### Matching a desired formation energy among crystals that contain sulfur

Which of 11 crystals that contain sulfur has a formation energy of −0.22 eV/atom, within 0.04 eV/atom? To find out, the formation energy is calculated with PBEsol in VASP, one candidate at a time. The table below lists the mean atomic mass of each candidate, which is already known.

```
candidate	mean atomic mass (u)
AlCuSeS (I2_12_12_1)	50
Ir2SbAsS2 (P2_1)	108
Zn3BeS4 (P3m1)	42
Ta2W2Te6SeS (Pm)	134
Ge6Te3Se2S (C2/m)	84
ZnS (P4_2/mnm)	49
PdPtSe2S2 (P2_1/c)	87
InAuS2 (P3m1)	94
Li2S (antifluorite)	15
Nb3CoS6 (P6_322)	53
Cd2SnPb2S5 (R3m)	92
```

The choice is guided by a trend seen in earlier results for crystals that contain sulfur: those with a higher mean atomic mass mostly have a higher formation energy as well.

To start with, PdPtSe2S2 is calculated and gives −0.29 eV/atom.

The value lies below the target. A higher mean atomic mass is needed, and InAuS2, with 94 u, gives −0.23 eV/atom.

That is within the tolerance, so this crystal is the one the search was looking for, found after two runs.